Target: a density of 7.14 g/cm³ within 0.20 g/cm³, among 15 crystals that contain oxygen. Each candidate is calculated in turn with PBE in the unnamed plane-wave code.

The mean atomic mass of each candidate is already known:

\begin{tabular}{lrr}
\hline
candidate & structure & mean atomic mass (u) \\
\hline
LiCrO2 & R-3m & 22.73 \\
FeH2O & P4/mmm & 18.46 \\
MgZn3O4 & Cmmm & 35.56 \\
Al4O & P6/mmm & 24.79 \\
In3O & Cu3Au type & 90.11 \\
CrO2 & rutile & 28.00 \\
Bi6O & R-3 & 181.41 \\
Cd3NiO & Pm-3m & 82.38 \\
Cd3O & R-3m & 88.31 \\
PbTiO3 & P4mm & 60.61 \\
GaO3 & P-3m1 & 29.43 \\
LiGaO4 & P4/mmm & 23.44 \\
SiO2 & P3\_221 & 20.03 \\
ZnBe2Te2O & I4/mmm & 59.10 \\
Mg3Zn2O3 & P3m1 & 31.46 \\
\hline
\end{tabular}

The choice is guided by earlier results for crystals that contain oxygen: where the mean atomic mass is higher, the density is mostly higher as well. The search starts with LiGaO4, whose density comes out as 4.10 g/cm³. Since the value is too low, the search moves to a higher mean atomic mass: Cd3O (88.31 u), giving 7.47 g/cm³. A linear estimate from the last two results places the target near a mean atomic mass of 81.96 u. The closest remaining candidate is Cd3NiO, at 82.38 u, giving 7.46 g/cm³. To bring the value down, PbTiO3 with a lower mean atomic mass (60.61 u) is calculated next: 7.14 g/cm³. This crystal meets the target 7.14 g/cm³ within the tolerance and ends the search after four runs.